## The minimum direct gap of Tl2O (single layer) as a function of biaxial strain in its plane: work so far

At which biaxial strain in its plane does Tl2O (single layer) reach a minimum direct gap of 0.735 eV, within 0.020 eV? We settle this with PBEsol+SOC calculations done in FLEUR MaX-R8.1. The crystal structures were relaxed beforehand with r2SCAN, a different method from the one used for these values. The calculations can be done at -3, -1.5, 0, +1.5 and +3 % and at no other settings.

The first run, at 0 %, gives 0.826 eV.

This is too high. A single run says nothing about which way the value moves, so we tried +1.5 % as well and got 0.901 eV.

From a linear estimate through the last two points, the target lies near -1.8 %. We ran the closest available setting, -1.5 %, and obtained 0.737 eV.

That result falls inside the tolerance, and the search ends after three runs.